Here the search is over 10 crystals of space group I-4m2 for a longitudinal speed of sound of 4.638 km/s, allowing 0.080 km/s. The calculations are done one at a time with LDA in SIESTA 5.4.2. The table below lists the volume per atom of each candidate, as known from earlier calculations.

| candidate | volume per atom (Å³) |
|---|---|
| In3AsN2 | 18.900 |
| AlIn2Sb2P | 29.120 |
| MgZn2SeS2 | 20.727 |
| CdHgSeS | 26.432 |
| Ga3AsN2 | 14.350 |
| Al2CuAsS2 | 19.245 |
| In3As2P | 26.904 |
| Al2CuAsSe2 | 21.514 |
| Mg3Te2Se | 30.459 |
| Al2CuAsTe2 | 25.056 |

To choose the next candidate, it helps that for crystals of space group I-4m2 a larger volume per atom has mostly gone with a lower longitudinal speed of sound in earlier results.

First up is In3As2P, and its longitudinal speed of sound is 4.359 km/s.

Too low, so the next choice is Al2CuAsTe2, whose volume per atom is smaller at 25.056 Å³. The result is 4.672 km/s.

So this is the one, and the search ends after two runs.